**A search over biaxial strain in the (100) plane for a chosen band gap of HfSe2 (P2_1/c)**

For HfSe2 (P2_1/c), the question was at which biaxial strain in the (100) plane its band gap would equal 0.431 eV, to within 0.006 eV. Runs with AM05 in VASP were made to answer it. Before these calculations, the structures had been relaxed using PBE. Only the settings -2, -1, 0, +1 and +2 % were available for the runs.

The first run, at 0 %, gave 0.503 eV. The value lay above the target, but one run did not indicate the direction of change. A second run at +2 % gave 0.428 eV. That value was close enough to 0.431 eV, and no further runs were made. In total the search took two runs.